The question here is which of 11 bromine-doped crystals that contain sulfur has a substitution energy of 0.890 eV, within 0.080 eV. The substitution energy is calculated with r2SCAN in the unnamed plane-wave code, one candidate at a time. For each candidate, the distance to the site's neighbours from earlier calculations is as follows.

| candidate | crystal structure | defect | mean distance to neighbours (Å) |
|---|---|---|---|
| Cu3AsS4 | Pmn2_1 | Br-doped, cell of 32 atoms | 2.61 |
| Mg2SeS | R3m | Br-doped, cell of 32 atoms | 2.75 |
| ZnHgS2 | P6_3mc | Br-doped, cell of 32 atoms | 2.83 |
| Cd4Te3S | Pmm2 | Br-doped, cell of 32 atoms | 2.95 |
| GeSnSeS3 | P1 | Br-doped, cell of 36 atoms | 2.73 |
| Hg2SeS | P3m1 | Br-doped, cell of 32 atoms | 2.99 |
| In2S3 | R-3c | Br-doped, cell of 30 atoms | 2.96 |
| CuBS2 | I-42d | Br-doped, cell of 32 atoms | 2.26 |
| Cu2GeS3 | Imm2 | Br-doped, cell of 30 atoms | 2.71 |
| CuCSN | R3m | Br-doped, cell of 32 atoms | 1.78 |
| Ga2Ag2TeS3 | C2 | Br-doped, cell of 32 atoms | 2.79 |

In earlier results for bromine-doped crystals that contain sulfur, the substitution energy was mostly lower when the distance to the site's neighbours was larger. The next candidate is chosen with this in mind. For the first candidate, Br-doped In2S3, the substitution energy comes out as 0.444 eV. The value lies below the target. The next candidate, Br-doped Ga2Ag2TeS3, has a smaller distance to the site's neighbours of 2.79 Å and yields 1.397 eV. A straight line through the last two results puts the target at a distance to the site's neighbours of about 2.88 Å. Of the remaining candidates, Br-doped ZnHgS2 comes nearest (2.83 Å), and it gives 0.867 eV. This is the crystal we were looking for, and the search ends here.